## Finding the biaxial strain in the (100) plane at which Sc3Al2GaN6 (Amm2) reaches a given volume per atom

At what biaxial strain in the (100) plane does the volume per atom of Sc3Al2GaN6 (Amm2) reach 12.048 Å³, to within 0.040 Å³? We answer this with calculations using r2SCAN in VASP 6.6.1. We are restricted to the settings -2.4, -1.2, 0, +1.2 and +2.4 %, and no other runs can be performed.

Our first run is made at 0 %, and it gives 11.868 Å³. So far the value is too low. Since stretching a crystal usually gives it more volume, the next setting should lie on the side that corrects this, and we therefore try +2.4 %, which gives 12.232 Å³. A straight line through the last two runs reaches the target at about +1.2 %. The nearest available setting is +1.2 %, and it gives 12.048 Å³. The result is within the tolerance of the target, so we stop here, having made three runs.